The aim is to find, among 11 crystals with the rock-salt structure that contain sulfur, one with a lattice parameter a of 4.567 Å to within 0.070 Å. Each candidate was calculated in turn with PBEsol in VASP. For all candidates the mean atomic mass is already available:

\begin{tabular}{lr}
\hline
candidate & mean atomic mass (u) \\
\hline
VS & 41.5 \\
KS & 35.6 \\
CeS & 86.1 \\
GdS & 94.7 \\
MnS & 43.5 \\
CoS & 45.5 \\
BeS & 20.5 \\
BaS & 84.7 \\
NbS & 62.5 \\
TbS & 95.5 \\
ZrS & 61.6 \\
\hline
\end{tabular}

Going by earlier results for crystals with the rock-salt structure that contain sulfur, candidates with a higher mean atomic mass should mostly have a larger lattice parameter a, so the choice is made on that basis.

1. First up is GdS: its lattice parameter a comes out at 5.523 Å.
2. Above the target, hence a lower mean atomic mass: ZrS, with 61.6 u, gives 5.168 Å.
3. The value is too high, so the next candidate, KS, has a lower mean atomic mass (35.6 u). It yields 6.317 Å.
4. With KS the result drifted away from the target, against expectation from the mean atomic mass. So the mean atomic mass is not all that counts, and we went on. Being above the target, this result points to a lower mean atomic mass. BeS, with 20.5 u, was therefore calculated next and gives 4.592 Å.

This crystal matches the target of 4.567 Å, and the search stops.